Searching among crystals that contain tin for a crystal with a given maximum zone-centre phonon frequency without LO shift

The task is to pick from 16 crystals that contain tin one whose maximum zone-centre phonon frequency without LO shift is 642 cm⁻¹, to within 20 cm⁻¹. I run SevenNet-l3i5 calculations in SevenNet for one candidate after another. From earlier calculations, the candidates have the following volumes per atom.

| candidate | structure | volume per atom (Å³) |
|---|---|---|
| CaHf2SnO6 | P4/mmm | 14.014 |
| Sn3N4 | P6_3/m | 17.376 |
| SiGe2SnO8 | P2 | 9.762 |
| Sr3Nb2SnO9 | P-3m1 | 13.839 |
| Cu4AgAu3Sn4 | Amm2 | 18.821 |
| TiSnPb2O6 | I4mm | 13.464 |
| Sr3Zr2SnO9 | P4/mmm | 14.511 |
| ZnSnN2 | P2_1/c | 14.608 |
| CaZr2SnO6 | P4/mmm | 14.594 |
| Ca2ZrSnO6 | Pm | 14.270 |
| Co2NiSn | P4/mmm | 13.066 |
| Li4In2SnPb | R-3m | 20.655 |
| ZnSnO3 | Cm | 13.221 |
| NaYSn2O6 | P4/mmm | 13.228 |
| Ni3PtSi2Sn2 | Pm | 15.236 |
| Cd3SnS4 | Cmmm | 21.789 |

I choose using a trend from earlier results for crystals that contain tin: where the volume per atom is larger, the maximum zone-centre phonon frequency without LO shift is mostly lower. The first candidate is Ca2ZrSnO6. Its maximum zone-centre phonon frequency without LO shift is 720 cm⁻¹. The result is above the target. Next I try Ni3PtSi2Sn2, whose volume per atom is larger (15.236 Å³), and obtain 384 cm⁻¹. Linear estimate: a volume per atom of about 14.494 Å³. Among the remaining crystals Sr3Zr2SnO9 is closest, with 14.511 Å³, and I find 743 cm⁻¹. I draw a straight line through the last two results. It meets the target at a volume per atom near 14.715 Å³, so I take ZnSnN2, with 14.608 Å³, and get 628 cm⁻¹. This crystal is the answer, and I need no further candidates.